## Finding the biaxial strain in the (001) plane that gives CsW2O6 (Fd-3m) a chosen strain normal to the plane

Suppose we need the strain normal to the plane of CsW2O6 (Fd-3m) to be 1.35 %, to within 0.10 %. At which biaxial strain in the (001) plane does that happen? Calculations with PBEsol in GPAW 26.7.0 can tell us. Keep in mind that runs can only be done at the following settings: -2, -1, +1 and +2 %.

As a first run, we take −1 %. This gives 0.71 %.

So far the value is too low. Since a crystal that is stretched in a plane usually gets thinner across it, the next setting should lie on the side this points to, so we try −2 %. It gives 1.40 %.

That is within the tolerance of the target, so the search is finished.

If we interpolate between the runs, the setting for exactly 1.35 % comes out at about −1.93 %.